I looked for a crystal among 8 crystals of space group I-42d whose band gap is 4.0 eV to within 0.1 eV, computing one at a time with r2SCAN0 in VASP. All structures had been relaxed with PBE before these runs.

Each candidate's mean atomic mass is known in advance:

```
candidate  mean atomic mass (u)
CuBiS2                    84.16
GaCuS2                    49.35
HfSi2N4                   41.53
Si2PbN4                   45.63
Si2GeN4                   26.40
AlCuS2                    38.66
ScCuS2                    43.16
ZrSi2N4                   29.06
```

Earlier results for crystals of space group I-42d show that a higher mean atomic mass mostly goes with a smaller band gap, which guides the choice here. The first candidate is GaCuS2, with a band gap of 2.8 eV. As the value fell short of the target, AlCuS2, whose mean atomic mass is lower at 38.66 u, was calculated next and gave 4.0 eV. It matches 4.0 eV, which ends the search after two runs.